The search ran over 13 crystals that contain aluminium, looking for a band gap of 1.20 eV within 0.10 eV. Candidates were calculated one after another with LDA in SIESTA.

Here is the mean nearest-neighbour distance for each candidate, as known from earlier calculations.

| candidate | mean nearest-neighbour distance (Å) |
|---|---|
| AlBSbAs (Pmm2) | 2.2820 |
| Al3RhRu2 (P-3m1) | 2.5564 |
| AlCuBr4 (C2/m) | 2.5053 |
| SrHfAl2O6 (P4/mmm) | 1.9540 |
| TaAlPb2O6 (P4/mmm) | 2.0658 |
| Al2In3As3P2 (R3m) | 2.4789 |
| AlGaO3 (Cm) | 1.8142 |
| Al2Ga5InSe8 (P3m1) | 2.4695 |
| TaAlRu2 (P4/mmm) | 2.6288 |
| AlIn2SbP2 (I-4m2) | 2.5164 |
| AlGaIn2Sb3As (Amm2) | 2.6133 |
| ScAl5N6 (P3m1) | 1.8977 |
| TiTaAl4 (Amm2) | 2.6817 |

The choice was guided by earlier results for crystals that contain aluminium, where those with a larger mean nearest-neighbour distance mostly had a smaller band gap.

First up was AlGaO3. Its band gap was 3.38 eV.

That was too high, so the next crystal had a larger mean nearest-neighbour distance. It was Al2In3As3P2, with 2.4789 Å, and it gave 0.67 eV.

The linear estimate from the last two results gave a mean nearest-neighbour distance of about 2.3489 Å for the target. Nearest among the rest was AlBSbAs, at 2.2820 Å, with a result of 0.00 eV.

Against the rule, AlBSbAs ended up further from the target, a reminder that mean nearest-neighbour distance was not everything. We carried on. To bring the value up, the next pick had a smaller mean nearest-neighbour distance. It was SrHfAl2O6, whose mean nearest-neighbour distance was 1.9540 Å, and the result was 2.10 eV.

We drew a straight line through the last two points, which hit the target at a mean nearest-neighbour distance of about 2.0946 Å. The closest remaining candidate was TaAlPb2O6 (2.0658 Å), and it came out at 1.27 eV.

So this was the crystal we had been looking for.